### Finding the thickness of a hydrogen-capped film with (001) faces at which Ge (P4_32_12) reaches a target band gap

Calculations at the PBE level in GPAW were used to locate the thickness of a hydrogen-capped film with (001) faces at which Ge (P4_32_12) attains a band gap of 1.47 eV, to within 0.05 eV. Runs can be carried out only at 3.6, 5.3, 7.1 and 8.9 Å, with no intermediate settings.

The search starts at 8.9 Å with a result of 1.31 eV. With the first run placed at one end of the range of settings and its result too low, all remaining candidates lie on a single side. Among them, 5.3 Å comes next, and it gives 1.78 eV. With the target bracketed by the runs at 5.3 Å and 8.9 Å, the intermediate setting 7.1 Å was tried next and yields 1.44 eV. Since this is within the tolerance, the search is complete after three runs.